## SnSiO4 (Pmmm): adjusting pressure to reach a set lattice parameter c

Runs with PBE in VASP 6.6.1 search for the pressure that brings the lattice parameter c of SnSiO4 (Pmmm) to 6.3830 Å, within 0.0200 Å. Runs are possible only at 0, 5, 10 and 20 GPa.

The first run, at 0 GPa, gives 6.5511 Å. Current value: too high. It is known that pressure usually shortens the lattice parameters. Accordingly, 5 GPa comes next and gives 6.4842 Å. By a linear estimate, the target lies near 12.6 GPa. The next run uses the nearest setting, 10 GPa, and returns 6.4276 Å. Right direction, too short a step. Moving on to 20 GPa gives 6.3350 Å. With 10 GPa and 20 GPa adjacent and the target of 6.3830 Å between their results, the search can go no further. Each misses the tolerance. The closer one is 10 GPa, giving 6.4276 Å. A line through both results meets the target at about 14.8 GPa.